# Locating the pressure at which HfTi4Se10 (P-3m1) reaches the wanted change in volume per atom

We look for the pressure that gives HfTi4Se10 (P-3m1) a change in volume per atom of -9.731 %, to within 0.300 %, using PBE+D3(BJ) in VASP 6.6.1. The setup allows runs at 1.5, 3, 4.5 and 6 GPa and at no other settings.

At 4.5 GPa the calculation returns -7.993 %.

Above target, direction unknown. Second run at 3 GPa: -5.815 %.

We fit a straight line to the last two runs, which hits the target near 5.7 GPa. The run at 6 GPa, closest to that, gives -9.883 %.

This is within the tolerance, so the search stops here.